At which biaxial strain in the (0001) plane does the band gap of Sc3AlIn2N6 (P3m1) come to 0.672 eV within 0.007 eV? This was determined from a series of optB88-vdW calculations performed with CP2K. The atomic positions and cell parameters used were those obtained from a previous PBEsol relaxation. Runs are available at -0.75, 0, +0.75 and +1.5 % and at no other settings.

The first run, at +1.5 %, gives 0.801 eV.

Since the first run was made at an extreme setting and the value obtained was too high, the remaining settings all lie on one side. Of these, +0.75 % is the next, and it gives 0.785 eV.

The previous step fell short of the target while moving the right way. The next setting, 0 %, gives 0.729 eV.

A linear estimate based on the last two points places the target near -0.76 %. We therefore ran at -0.75 %, the closest setting available, and obtained 0.668 eV.

With the target of 0.672 eV now matched within the tolerance, the search ends after four runs.